## Tuning the in-plane stress of HfGa2Ag (P4/mmm) by biaxial strain in the (001) plane

Target: an in-plane stress of -3.260 GPa (within 0.300 GPa) for HfGa2Ag (P4/mmm). The biaxial strain in the (001) plane is varied and each setting is calculated with SevenNet-0 in SevenNet 0.13.0. The answer is limited to the computed settings, which are -3, -1.5, +1.5 and +3 %.

The search begins at -1.5 % with a result of -1.554 GPa. The value so far is too high. Since more stretching needs more tensile stress, the next run uses -3 %, which gives -3.367 GPa. This satisfies the tolerance. No more settings are tried.